Which of 10 crystals that contain platinum has a density of states near the Fermi level of 0.46 states/eV per atom, within 0.04 states/eV per atom? We calculate the density of states near the Fermi level with r2SCAN in GPAW 26.7.0, one candidate at a time. We start from the mean atomic mass of each candidate, which the table gives:

```
candidate	structure	mean atomic mass (u)
Ni4PtGe	P-6m2	83.7
Cu2Pt	P2_1/m	107.4
AlCu2Pt	Heusler	87.3
PtW2	fluorite	187.6
ZrPt3Si2Ge2	Pm	109.7
InPt3	Cu3Au type	175.0
Al5Pt	P4/mmm	55.0
PtSi	CsCl type	111.6
NiPtSi2	P4mm	77.5
PtIrWMo	Pmm2	166.8
```

The choice follows a trend from earlier results for crystals that contain platinum: those with a higher mean atomic mass mostly have a higher density of states near the Fermi level. Starting with Cu2Pt, we find a density of states near the Fermi level of 0.39 states/eV per atom. The value falls short, so the search moves to a higher mean atomic mass. PtSi, at 111.6 u, returns 0.29 states/eV per atom. Against the rule of thumb, PtSi takes us further from the target. The mean atomic mass does not decide the outcome alone. A higher mean atomic mass should raise the value, so we try PtIrWMo (166.8 u) and find 0.48 states/eV per atom. The crystal thus fulfils the condition, and the search ends after three runs.